# Matching a wanted minimum direct gap within crystals of space group Cm

Among 16 crystals of space group Cm, one is sought whose minimum direct gap is 1.95 eV within 0.20 eV. Calculations with G0W0@PBE in VASP are run on one candidate after another. Before the calculations, each structure was relaxed with r2SCAN.

The mean atomic mass of each candidate is known in advance and listed here.

```
candidate    mean atomic mass (u)
SiC                          20.0
HfTi3O8                      37.5
MgZrS3                       42.3
AlGa2InAs4                   72.6
Y2SiGeO7                     35.5
BaSrTi2O6                    41.7
Mg2ZnCdSeS3                  50.2
In3AsP2                      80.2
Al2InSb2As                   81.2
AlGaIn2P4                    56.3
YScGa4N6                     41.4
Ga2AsP                       61.3
KPH2SO3                      19.0
Hf2GeSnO8                    56.4
AlGaIn4N6                    53.3
Si3Ge5                       55.9
```

The choice is guided by earlier results for crystals of space group Cm. There, crystals with a higher mean atomic mass mostly had a smaller minimum direct gap.

1. The first candidate is In3AsP2. Its minimum direct gap comes out at 0.77 eV.
2. The last result sits below the target. Next comes Ga2AsP, with its lower mean atomic mass of 61.3 u, and it gives 1.92 eV.

That matches 1.95 eV within the tolerance, so this is our crystal.